**Search for the strain along [100] under uniaxial stress that gives Al2GaN3 (I4/mmm) a target lattice thermal conductivity at 300 K**

The question is at which strain along [100] under uniaxial stress the lattice thermal conductivity at 300 K of Al2GaN3 (I4/mmm) reaches 24.73 W/(m K), within 0.40 W/(m K). Calculations with PBEsol in VASP 6.6.1 answer it. Only the settings 0, +1, +2 and +3 % are available for runs.

The search starts at +2 %. The result is 22.31 W/(m K). The value falls short of the target. One result does not fix the direction. A second run at +1 % yields 24.72 W/(m K). This value is within the tolerance around the target of 24.73 W/(m K). The search is complete after two runs.